We search 9 crystals that contain gallium for a crystal with an estimated Vickers hardness of 5.37 GPa, accepting deviations up to 0.20 GPa. Each candidate is calculated separately with LDA in the unnamed code. The starting point is the formation energy of the candidates, taken from earlier calculations and given in the following table.

| candidate | structure | formation energy (eV/atom) |
|---|---|---|
| Ga4PN3 | P-43m | -0.462 |
| AlGa4In3P8 | R3m | -0.326 |
| Ga2BP3 | Cc | -0.327 |
| Ga2AsP | R3m | -0.359 |
| Ga3InSbP3 | R3m | -0.229 |
| Ga2In2SbP3 | Cmm2 | -0.190 |
| GaAs | wurtzite | -0.310 |
| GaIn3SbP3 | R3m | -0.162 |
| Ga2AsP | P3m1 | -0.357 |

In earlier results for crystals that contain gallium, those with a higher formation energy have mostly shown a lower estimated Vickers hardness, and the selection of candidates relies on this.

As the first candidate we take Ga4PN3. Its estimated Vickers hardness comes out at 12.85 GPa. This is too high, so the next candidate should have a higher formation energy. We choose Ga2In2SbP3, whose formation energy is -0.190 eV/atom, and obtain 5.39 GPa. The crystal therefore matches the target within the tolerance and is the one the search was looking for.